### Finding the pressure that gives Si4Ge4Sn3C3 (R3m) a chosen mean nearest-neighbour distance

For Si4Ge4Sn3C3 (R3m), the mean nearest-neighbour distance should reach 2.2140 Å, within 0.0020 Å. The pressure needed is found with rVV10 in the unnamed plane-wave code. Calculations are available only at 0, 2, 4 and 6 GPa.

A first run at 0 GPa yields 2.2484 Å. The value so far is too high. Since pressure usually brings the atoms closer together, the next setting is 4 GPa, which gives 2.2239 Å. The last two runs, joined by a straight line, point to about 5.6 GPa. At 6 GPa, the nearest available setting, the value is 2.2129 Å. The result is within the tolerance, and no further run is needed.